**A target volume per atom among crystals of space group Pm-3m that contain bromine**

We look for a crystal with a volume per atom of 11.0 Å³, give or take 1.0 Å³, among 11 crystals of space group Pm-3m that contain bromine. Each candidate is calculated in turn with PBE in VASP.

Below are the candidates together with their known mean atomic mass.

| candidate | mean atomic mass (u) |
|---|---|
| MnBr4 | 74.91 |
| RuBr4 | 84.14 |
| TaH3Br | 52.78 |
| Sc3TeBr | 68.47 |
| C3BrN | 25.99 |
| Rb4Br3 | 83.08 |
| HfSi3Br4 | 72.80 |
| Li3BrO | 23.34 |
| Mg3ScBr3 | 51.08 |
| K3SBr | 45.85 |
| B6Br | 20.68 |

Among crystals of space group Pm-3m that contain bromine, a higher mean atomic mass mostly goes with a larger volume per atom, according to earlier results. This guided which candidate to try next.

Our first candidate, Sc3TeBr, gives a volume per atom of 25.1 Å³. Since the value is too high, the next choice is K3SBr, with a lower mean atomic mass of 45.85 u. Its result is 42.4 Å³. Against expectation, K3SBr took us further from the target. The mean atomic mass is clearly not the only factor, so we keep searching. To bring the value down, we take B6Br, which has a lower mean atomic mass (20.68 u). This gives 10.9 Å³. This crystal therefore meets the requirement, which completes the search after three runs.